For YN (rock salt), the isotropic strain is sought at which the width of the top valence band equals 2.08 eV within a tolerance of 0.01 eV. The width of the top valence band is calculated with r2SCAN using the unnamed code. Calculations are available only at 0, +0.5, +1, +1.5, +2, +2.5 and +3 %.

Initially, a run is made at 0 %. It returns 2.28 eV.

A value that is too high at the very edge of the range leaves only one direction open. Accordingly, +1 % is tried next, with a result of 2.20 eV.

A linear estimate from the last two runs places the target at about +2.50 %. The run is made at +2.5 %, the nearest available setting, and gives 2.09 eV.

The result meets the target of 2.08 eV within the tolerance, so the search stops after three runs.